## Searching crystals that contain silicon for a wanted mean nearest-neighbour distance

Task: among 12 crystals that contain silicon, find one with a mean nearest-neighbour distance of 2.611 Å, within 0.030 Å. Each candidate is calculated separately with PBE in CP2K.

The following table gives the mean atomic mass, which is known in advance for all candidates:

```
candidate,structure,mean atomic mass (u)
Si11C,Cm,26.75
ZrSi3Ge2C2,Cm,43.10
Si3Ge3N8,Pm,29.59
SiGe8Sn,Cm,72.78
CoPtSi,half-Heusler,94.03
NbSiAs,P4/nmm,65.30
TiAgPdSi,F-43m,72.56
Zn6SiGeO2,Imm2,52.50
TiTaSiGe,Pmn2_1,82.38
Pd3PtRu2Si3,Amm2,88.97
MgSiO3,Ibam,20.08
Si2Ge3SnN8,Pm,36.06
```

Among crystals that contain silicon, earlier results show that a higher mean atomic mass mostly goes with a larger mean nearest-neighbour distance. We use this to choose the next candidate.

1. The first candidate is Si11C, with a mean nearest-neighbour distance of 2.213 Å.
2. That is too low, so the next candidate should have a higher mean atomic mass: Zn6SiGeO2, with 52.50 u. It gives 2.226 Å.
3. Since the result is too low, we pick a crystal with a higher mean atomic mass, namely TiTaSiGe (82.38 u), and get 2.599 Å.

Since the result lies within the tolerance, the search is over and this crystal is the one sought.